# The volume per atom of HfRhGe (P-62m) as a function of biaxial strain in the (10-10) plane

At what biaxial strain in the (10-10) plane is the volume per atom of HfRhGe (P-62m) equal to 16.03 Å³, within 0.05 Å³? We settle this with PBEsol calculations in VASP 6.6.1. Only the settings -3, -1.5, 0, +1.5 and +3 % can actually be computed here.

Our first calculation is at +3 %, and it gives 16.51 Å³. So far the result is too high. We know that stretching a crystal usually gives it more volume. That points us to +1.5 %, and this run gives 16.25 Å³.

Drawing a straight line through the last two results, we expect the target at about +0.2 %. At 0 %, the nearest setting we can use, the result is 16.00 Å³. That is within the tolerance, so the search ends here after three runs.